Target: a density of 8.350 g/cm³ for CeFeCoGe2 (I-4m2), with a tolerance of 0.020 g/cm³. The setting to vary is the biaxial strain in the (001) plane, and the calculations use PBEsol in GPAW. We can only run the calculations at -1, 0, +1 and +2 %.

At 0 %, the first result is 8.404 g/cm³. The value so far is too high. Since stretching a crystal usually lowers its density, we move to +2 %, which gives 8.218 g/cm³. The linear estimate from the last two runs puts the target near +0.6 %. We run at +1 %, the closest setting available, and get 8.311 g/cm³. The search stops here. The results for 0 % and +1 %, adjacent settings, enclose the target of 8.350 g/cm³, but neither is close enough. We record +1 %, with 8.311 g/cm³, as the closest, and estimate by linear interpolation that the target would be reached at about +0.6 %.

The table below lists all runs described above, in the order in which they were made.

| strain (%) | density (g/cm³) |
|---|---|
| 0 | 8.404 |
| 2 | 8.218 |
| 1 | 8.311 |